Which of 15 films that contain arsenic has an electron affinity of 3.58 eV, to within 0.04 eV? Candidates are calculated one after another with PBE in the unnamed plane-wave code.

The table below shows the band gap of each candidate, as obtained in earlier calculations.

| candidate | crystal structure | film | band gap (eV) |
|---|---|---|---|
| In5AsN4(100) | Imm2 | 3.7 Å | 1.21 |
| GaInAsN(11-20) | – | 7 Å, As at the surface | 0.21 |
| InAs(110) | zinc blende | 4.4 Å | 1.50 |
| AlGa2In3As3P3(10-10) | P31m | 18.5 Å | 0.69 |
| Ga3SbAs2(11-20) | P3m1 | 8.4 Å | 0.87 |
| Al2Ga2InAs2P3(010) | Cm | 8.0 Å | 1.29 |
| CdAs(001) | Pbca | 12.3 Å | 0.38 |
| GaIn2As3(11-20) | – | 11 Å, As at the surface | 0.66 |
| GaAs(10-10) | wurtzite | 10.5 Å | 0.88 |
| Al3In3Sb2AsP3(10-10) | P31m | 6.3 Å | 0.59 |
| Ga2InAs3(100) | Imm2 | 8.2 Å | 1.00 |
| Sr4As2O(100) | I4/mmm | 4.9 Å | 0.72 |
| Al4GaAs4P(11-20) | R3m | 6.0 Å | 0.39 |
| AlGaInAs3(010) | Imm2 | 4.2 Å | 1.35 |
| CuAsS(100) | Pnma | 5.7 Å | 0.18 |

Earlier results for films that contain arsenic show that those with a larger band gap mostly have a smaller electron affinity. This trend guides the choice of the next candidate.

1. The first candidate is GaInAsN(11-20), whose electron affinity comes out as 4.38 eV.
2. Too high, so AlGa2In3As3P3(10-10) is tried next, with a larger band gap of 0.69 eV. Its result is 4.07 eV.
3. A linear estimate from the two most recent results places the target near a band gap of 1.45 eV. The closest remaining candidate is InAs(110) (1.50 eV), which yields 3.60 eV.

The deviation from the target is within the tolerance, which identifies this crystal as the one sought.